To find the biaxial strain in the (0001) plane at which the density of ZnO (wurtzite) comes to 5.58 g/cm³ within 0.01 g/cm³, we ran PBEsol calculations in VASP. Calculations could be set up at 0, +1.2, +2.4 and +3.6 % and at no other settings.

At +3.6 %, the first calculation gave 5.53 g/cm³. Because stretching a crystal usually lowers its density and the last result was too low, the next setting followed directly: +2.4 %. Its run gave 5.57 g/cm³. This was within the tolerance, so the search ended after two runs.